# Finding which of the crystals of three elements reach a wanted minimum direct gap

A minimum direct gap of 1.8 eV, within 0.2 eV, is the target. The 15 candidates are crystals of three elements, and each is calculated individually with PBEsol+D3(BJ) in SIESTA.

Earlier calculations give the formation energy of every candidate. These values are collected in the table below.

| candidate | structure | formation energy (eV/atom) |
|---|---|---|
| MgHgTe2 | I-42d | -0.3839 |
| MgCd4Se5 | I-4m2 | -0.6291 |
| In2SeS | R3m | -0.5382 |
| ZnSnO3 | R32 | -1.6455 |
| Ca2MgO3 | P-3m1 | -3.1613 |
| ZnGeO3 | R-3 | -1.8002 |
| GaCuTe2 | I-42d | -0.0716 |
| Ca2ZnN2 | I4/mmm | -1.1161 |
| HgCdTe2 | P3m1 | -0.1187 |
| LaOF | R-3m | -3.9980 |
| MgZn2O3 | P-3m1 | -2.0267 |
| ZnHgF4 | Cmmm | -1.9424 |
| CdSnO3 | R32 | -1.5121 |
| MgZnSe2 | P3m1 | -0.8355 |
| KClO3 | P2_1/m | -0.8646 |

For crystals of three elements, earlier results link formation energy and minimum direct gap. Those with a higher formation energy mostly have a smaller minimum direct gap. This relation guides the choice. The search starts with MgHgTe2, which gives 1.0 eV. A result that is too low calls for a lower formation energy. The candidate KClO3 has -0.8646 eV/atom. It yields 5.0 eV. A straight line through the last two points indicates a formation energy of about -0.4800 eV/atom, and In2SeS, whose formation energy of -0.5382 eV/atom is the nearest among the rest, returns 0.5 eV. A straight line through the last two results puts the target at a formation energy of about -0.6325 eV/atom. Of the crystals left, MgCd4Se5 comes nearest (-0.6291 eV/atom) and gives 1.0 eV. Since the result is too low, MgZnSe2 is chosen next for its lower formation energy of -0.8355 eV/atom. It yields 1.8 eV. This crystal is therefore the one that was sought.